**Finding the biaxial strain in the (001) plane that gives TaCo3Ru3W (P4mm) the wanted in-plane stress**

Let's find which biaxial strain in the (001) plane brings the in-plane stress of TaCo3Ru3W (P4mm) to -6.866 GPa, within 0.600 GPa. The calculations use r2SCAN in GPAW. Runs exist for -1.5, -0.75, +0.75 and +1.5 %. Those are the only settings we can pick from.

Starting at +0.75 %, the result is 2.956 GPa. The value so far is too high. We know that more stretching needs more tensile stress, so the next setting should lie on the side that corrects this. That points to -1.5 %, which gives -6.797 GPa. Since this is within the tolerance of the target value, there is no need for another run.